Calculations with PET-OMat-S (UPET) were run on one candidate after the other to find which of 11 crystals of space group I4mm has an elastic constant C13 of 129.2 GPa, with a tolerance of 3.0 GPa.

Earlier calculations provide the volume per atom of each candidate, as given in the table below.

| candidate | volume per atom (Å³) |
|---|---|
| HfTiVN3 | 10.235 |
| Al2NiAgRu | 13.924 |
| HfTaNbN3 | 11.255 |
| Nb2V2Si4As3P | 15.196 |
| Zr2NbCN2 | 12.043 |
| NiRuSi3 | 12.718 |
| EuGaNi2Si | 16.573 |
| SrPtSn3 | 27.076 |
| Fe2Co2Pt3 | 13.348 |
| Ce2GaSb4As | 25.011 |
| ZrHf2CN2 | 12.121 |

Among crystals of space group I4mm, a larger volume per atom has mostly gone with a lower elastic constant C13 in earlier results, and the choice of candidates follows this trend.

1. Calculation starts with ZrHf2CN2, which gives 112.8 GPa.
2. Since the value falls short, a candidate with a smaller volume per atom comes next. That is HfTaNbN3 (11.255 Å³), which gives 128.7 GPa.

This crystal is therefore the one sought, and the search ends here.